# Matching a required transverse speed of sound within a set of crystals of three elements

This record addresses the following question: which of 11 crystals of three elements has a transverse speed of sound of 4.09 km/s, within 0.09 km/s? The transverse speed of sound is calculated for one candidate at a time with MACE-MPA-0 in MACE. The table below lists, for each candidate, the mean nearest-neighbour distance obtained in earlier calculations.

```
candidate  structure  mean nearest-neighbour distance (Å)
Zn2TeSe           P2                               2.5714
Ga4InP5          I-4                               2.4075
WMo3N4         P-3m1                               2.1596
Al3InS6           Cm                               2.3123
Co4CuRu         C2/m                               2.5064
Pb3SeS2        P-3m1                               3.0326
SnPb3Se4        Cmmm                               3.0770
Ba2SrO3         Cmcm                               2.6712
TiCrCo4        F-43m                               2.4826
TaVC2          P-3m1                               2.1776
MnFePt          Fmm2                               2.6367
```

Earlier results for crystals of three elements show that those with a larger mean nearest-neighbour distance mostly have a lower transverse speed of sound. This guides the choice of the next candidate. For Ga4InP5, the first crystal calculated, the transverse speed of sound is 3.13 km/s. Too low, so the search moves to a smaller mean nearest-neighbour distance. TaVC2, with 2.1776 Å, gives 4.06 km/s. This crystal is the one that was sought, and the search ends here.